# Selection from crystals of space group P3m1 by minimum direct gap

One candidate at a time, the minimum direct gap of 13 crystals of space group P3m1 is calculated with PBEsol in Quantum ESPRESSO until one comes to 1.70 eV, within 0.06 eV. Before these calculations, all structures were relaxed with PBE.

Known values of mean atomic mass for the candidates:

| candidate | mean atomic mass (u) |
|---|---|
| Mg2PCl | 28.8 |
| YGaBN3 | 35.2 |
| MgZnCdSe3 | 73.2 |
| Al3In2BN6 | 33.8 |
| ScB5N6 | 15.3 |
| ZnCdTeSe | 96.1 |
| Al3SbAsP | 51.4 |
| B3SbAsP | 43.3 |
| MgCd3Se2S2 | 72.9 |
| CuAgCl2 | 60.6 |
| AlB2AsP2 | 30.9 |
| ZnBe2Cd3Se5S | 70.6 |
| Mg3TeSeS | 51.9 |

In earlier results for crystals of space group P3m1, the minimum direct gap is mostly smaller when the mean atomic mass is higher. This is used to choose the next candidate. First calculated: ZnBe2Cd3Se5S, at 0.57 eV. The result falls short of the target. Next is a crystal with a lower mean atomic mass, Mg2PCl (28.8 u), which gives 1.67 eV. The target value 1.70 eV is met by this crystal, and the search stops.